A minimum direct gap of 4.514 eV, within 0.100 eV, was sought among 11 crystals that contain rubidium by calculating one candidate at a time with HSE06 in the unnamed plane-wave code. Prior to these calculations, the structures were relaxed with PBE.

Known values of mean atomic mass for the candidates are given in the table.

| candidate | structure | mean atomic mass (u) |
|---|---|---|
| CsRb4Ca2As3 | I4/mmm | 77.97 |
| RbLiTa2O6 | R32 | 55.03 |
| RbLuTi2O6 | Amm2 | 45.22 |
| Rb2NiTe2 | Immm | 96.97 |
| RbTaO3 | Amm2 | 62.88 |
| Cs3RbPt2Cl12 | P-4m2 | 72.21 |
| Rb2TiCl6 | Fm-3m | 47.94 |
| Rb2P3 | Fmmm | 52.77 |
| RbBiO2 | C2/c | 81.61 |
| Rb2PtF6 | P-3m1 | 53.33 |
| Rb2As3 | Fmmm | 79.14 |

Among crystals that contain rubidium, a higher mean atomic mass has been found in earlier results to go mostly with a smaller minimum direct gap, and the choice of candidates was guided accordingly.

A value of 2.217 eV was obtained for the first candidate, Rb2NiTe2. As the value fell short of the target, Cs3RbPt2Cl12, whose mean atomic mass is lower at 72.21 u, was calculated next and gave 3.425 eV. A straight line through the last two results indicates a mean atomic mass near 49.89 u. Among those left, Rb2TiCl6 (47.94 u) is nearest and gave 3.547 eV. A crystal with a lower mean atomic mass was needed after this low value, and RbLuTi2O6, at 45.22 u, was calculated, giving 4.528 eV. With this, the sought crystal was found after four runs in total.